From a set of 9 crystals of three elements, a crystal with a minimum direct gap of 0.875 eV, within 0.200 eV, is to be found by successive r2SCAN calculations with VASP 6.6.1. Prior to these calculations, all structures were relaxed with PBEsol.

The mean atomic mass of each candidate, known beforehand, is listed below.

| candidate | mean atomic mass (u) |
|---|---|
| Cs2SnI6 (Fm-3m) | 127.33 |
| LaAlH6 (R-3m) | 21.49 |
| BaGeO3 (P6_3/mmc) | 51.59 |
| Ga2InN3 (I4/mmm) | 49.38 |
| ZrHfO4 (P-4m2) | 55.62 |
| GaInN2 (Cm) | 53.14 |
| CaPbF4 (R-3m) | 53.88 |
| Cs3Rb5O4 (R3m) | 74.17 |
| TlPI4 (Cmmm) | 123.83 |

For crystals of three elements, it is known from earlier results that the minimum direct gap is mostly smaller where the mean atomic mass is higher. This relation is applied when candidates are chosen. Cs2SnI6 is calculated first and gives 0.226 eV. The result lies below the target, and the next candidate is therefore TlPI4, whose mean atomic mass is lower at 123.83 u. A value of 0.480 eV is obtained. As the result is too low, Cs3Rb5O4 is calculated next, its mean atomic mass of 74.17 u being lower. It yields 0.863 eV. This result is within the tolerance, so this crystal was identified as the one sought.